Screening crystals of space group P-6m2 for a wanted value of density

Question: which of these 9 crystals of space group P-6m2 reaches a density of 6.1 g/cm³, within 0.2 g/cm³? I answer it by calculating candidates one by one with PET-OMat-S in UPET 0.3.1. Known in advance is the mean atomic mass of each candidate, as follows.

\begin{tabular}{lr}
\hline
candidate & mean atomic mass (u) \\
\hline
RbCd6Au4 & 141 \\
Al7Cu & 32 \\
LiLaAg & 85 \\
ZrHfC2 & 73 \\
GaInN2 & 53 \\
Ti4ZnSiC2 & 39 \\
Na6GeTe & 42 \\
LiY2ZnIn2 & 80 \\
BaV2PbSe6 & 92 \\
\hline
\end{tabular}

I choose using a trend from earlier results for crystals of space group P-6m2: where the mean atomic mass is higher, the density is mostly higher as well. I start with Na6GeTe, whose density comes out as 2.4 g/cm³. The result is below the target. Next I try BaV2PbSe6, whose mean atomic mass is higher (92 u), and obtain 6.2 g/cm³. This is the crystal I was looking for, found after two runs.